Among 15 crystals that contain mercury, the search is for a crystal with a maximum zone-centre phonon frequency without LO shift of 161.9 cm⁻¹, allowing 9.0 cm⁻¹. Each candidate's maximum zone-centre phonon frequency without LO shift is computed in turn with PET-OMAD-S in UPET. The table below gives the known mean atomic mass of every candidate.

| candidate | mean atomic mass (u) |
|---|---|
| Mg3ZnHg2S6 (P3m1) | 61 |
| CoHgPd2O4 (C2/m) | 67 |
| Hg5Te3S2 (I4/mmm) | 145 |
| CaHg2Bi2 (P-3m1) | 172 |
| ZnHg5Te6 (P31m) | 153 |
| Cd3HgS4 (P3m1) | 83 |
| Zn3Hg3TeSe2S3 (P31m) | 98 |
| MgHgTe2 (P6_3mc) | 120 |
| Zn3HgTe4 (P3m1) | 113 |
| Mg2HgSe2S (Cmc2_1) | 73 |
| MgZn3Hg2S6 (Cm) | 68 |
| TlHg (CsCl type) | 202 |
| CdHg2Se3 (Cm) | 125 |
| Mg2Hg2SeS3 (P3m1) | 78 |
| HgSnSe2 (P-4m2) | 119 |

The choice of candidates is guided by a trend seen in earlier results for crystals that contain mercury, in which a higher mean atomic mass is mostly accompanied by a lower maximum zone-centre phonon frequency without LO shift.

1. The first calculation, for CoHgPd2O4, yields 678.3 cm⁻¹.
2. The last result lies above the target, which points to a crystal with a higher mean atomic mass. TlHg, at 202 u, produces 60.0 cm⁻¹.
3. The target should lie near a mean atomic mass of 180 u, by a straight line through the last two results. CaHg2Bi2 has 172 u, the nearest value left. The calculation gives 163.4 cm⁻¹.

This crystal is therefore the one sought, and the search ends here.